### Selection from crystals that contain molybdenum by minimum direct gap

Calculations with TASK in GPAW are performed on one candidate at a time to find which of 11 crystals that contain molybdenum has a minimum direct gap of 0.9 eV, within 0.1 eV. The geometries used here had been obtained beforehand by relaxation with PBE+D3(BJ).

The following table gives the mean atomic mass of every candidate, which is known in advance.

```
candidate	mean atomic mass (u)
MoTeS (R3m)	85.20
Mo2TeSe2S (P3m1)	84.92
W3MoSe8 (P-6m2)	106.60
MoS2 (R3m)	53.36
WMoSe4 (P-6m2)	99.28
WMoTeSe3 (P3m1)	107.38
Mo2TeSe3 (P3m1)	92.74
WMoSe3S (P3m1)	91.46
WMoSe2S2 (P3m1)	83.64
MoSeS (P6_3mc)	68.99
MoSe2 (P6_3/mmc)	84.63
```

The choice of candidates was guided by earlier results for crystals that contain molybdenum, according to which those with a higher mean atomic mass mostly show a smaller minimum direct gap.

Calculation of MoTeS as the first candidate yields 1.7 eV. The result lies above the target. Accordingly, WMoTeSe3, whose mean atomic mass of 107.38 u is higher, is calculated next and gives 1.0 eV. This crystal meets the target within the tolerance and is thus the one being looked for.